Using PBE in the unnamed plane-wave code, we compute the net spin moment per atom of 9 crystals of space group C2/m one by one until a candidate reaches 0.33 μB within 0.04 μB.

Earlier calculations give the following values of density of states at the Fermi level for the candidates.

| candidate | DOS at the Fermi level (states/eV per atom) |
|---|---|
| Cd4Co3 | 0.577 |
| Mn3CoTe4 | 0.517 |
| Mn3FeTe4 | 0.720 |
| Mn3NiTe4 | 0.468 |
| Mn5Al2Ga3 | 0.492 |
| Cr2NiTe4 | 0.620 |
| Al2Ga3Fe5 | 0.882 |
| Mn3CrTe4 | 0.462 |
| Fe4Ni | 0.849 |

For crystals of space group C2/m, a higher density of states at the Fermi level mostly goes with a larger net spin moment per atom in earlier results. We use this trend to choose the next candidate.

The first candidate is Cr2NiTe4, whose net spin moment per atom comes out at 0.76 μB. Since the result is too high, the next candidate has a lower density of states at the Fermi level. Mn3CoTe4 (0.517 states/eV per atom) gives 0.35 μB. This makes it the crystal sought, and the search stops here.